### Locating a target electron affinity among films with (100) faces

The search concerns 9 films with (100) faces, of which one with an electron affinity of 2.83 eV (within 0.06 eV) is wanted. Each electron affinity is calculated separately with PBEsol in SIESTA. Prior to these calculations, the structures had been relaxed with HSE06.

The table below lists the band gap of the candidates as known from earlier calculations.

| candidate | crystal structure | film | band gap (eV) |
|---|---|---|---|
| LaZnPO(100) | P4/nmm | 6.0 Å | 0.8 |
| InAg2BS4(100) | I-4 | 5.5 Å | 1.3 |
| MgSn2Pb2Se5(100) | Imm2 | 8.3 Å | 1.1 |
| BaY2NiO5(100) | Immm | 5.6 Å | 0.2 |
| GaAg2BS4(100) | I-4 | 11.0 Å | 1.2 |
| Zn3Hg2Se5(100) | Imm2 | 4.1 Å | 2.1 |
| Sr2MgSb2(100) | Cmc2_1 | 9.5 Å | 0.7 |
| Ag2SiSe3(100) | Cmc2_1 | 12.0 Å | 1.2 |
| CdAg2SiTe4(100) | I-42m | 15.7 Å | 0.8 |

Among films with (100) faces, a larger electron affinity is mostly seen where the band gap is larger, according to earlier results. This guides the selection. For InAg2BS4(100), taken first, the electron affinity is found to be 4.03 eV. The result exceeds the target, and a candidate with a smaller band gap is therefore chosen, namely BaY2NiO5(100) (0.2 eV). It yields 2.82 eV. The crystal sought is thus found after two runs.